Target for N (C2/c): a lattice parameter c of 6.55 Å, within 0.04 Å. I vary the pressure and calculate each setting with rVV10 in the unnamed plane-wave code. Runs are possible at 0, 2, 4, 6 and 8 GPa only, so I have to work with those points.

At 4 GPa the first run gives 6.36 Å. The value so far is too low. Since pressure usually shortens the lattice parameters, I moved to 2 GPa, which gives 6.52 Å. That is inside the tolerance, and I need no further runs.